AlInAsP (Pmm2): adjusting pressure to reach a required minimum direct gap

The task is to find the pressure at which AlInAsP (Pmm2) has a minimum direct gap of 0.911 eV, to within 0.009 eV. Calculations with PBE, run in VASP, are used for this. Runs can be carried out at 0, 0.5, 1 and 1.5 GPa, and at no other setting.

A first calculation at 0 GPa gives 0.886 eV. Since the first run sat at the end of the available range and fell short of the target, the remaining candidates all lie on one side. 1 GPa is taken next and yields 0.977 eV. A linear estimate gives about 0.27 GPa. The next run uses the nearest available setting, 0.5 GPa, and yields 0.932 eV. Neither 0 GPa nor 0.5 GPa gives a result within the tolerance, although these neighbouring settings bracket the target of 0.911 eV. Of the two, 0.5 GPa is closer, with 0.932 eV. Interpolating linearly between them gives about 0.27 GPa for the target.